### Which of the crystals that contain niobium has the elastic constant C13 we want

The goal is to find, among 12 crystals that contain niobium, one with an elastic constant C13 of 221 GPa to within 9 GPa. We compute the elastic constant C13 candidate by candidate, using MACE-MPA-0 in MACE. Here is the volume per atom for every candidate, taken from earlier calculations:

```json
[
  {"candidate": "TaNb2VN4", "structure": "R-3m", "volume per atom (Å³)": 10.47},
  {"candidate": "TaNbAsP", "structure": "P3m1", "volume per atom (Å³)": 16.34},
  {"candidate": "Ta5NbN6", "structure": "P-62m", "volume per atom (Å³)": 11.17},
  {"candidate": "NbAl2Ru3", "structure": "P4/mmm", "volume per atom (Å³)": 14.54},
  {"candidate": "Nb2Se5", "structure": "I4/mmm", "volume per atom (Å³)": 40.56},
  {"candidate": "Nb2FePt3", "structure": "R-3m", "volume per atom (Å³)": 16.00},
  {"candidate": "TaNbRu3W", "structure": "P4mm", "volume per atom (Å³)": 15.75},
  {"candidate": "Nb4WSi", "structure": "P4/mcc", "volume per atom (Å³)": 17.44},
  {"candidate": "Nb5CN4", "structure": "P-6m2", "volume per atom (Å³)": 11.08},
  {"candidate": "TaNb3B3C", "structure": "R3m", "volume per atom (Å³)": 12.02},
  {"candidate": "TaNb4N5", "structure": "P-6m2", "volume per atom (Å³)": 10.91},
  {"candidate": "Nb2GeO6", "structure": "R3", "volume per atom (Å³)": 14.09}
]
```

Earlier results for crystals that contain niobium show that those with a larger volume per atom mostly have a lower elastic constant C13, so we use that to choose.

We start with Nb4WSi, whose elastic constant C13 comes out as 156 GPa.

The result lies below the target. The next candidate therefore has a smaller volume per atom, namely Nb5CN4 at 11.08 Å³, and gives 221 GPa.

This is the crystal that meets 221 GPa, and we stop.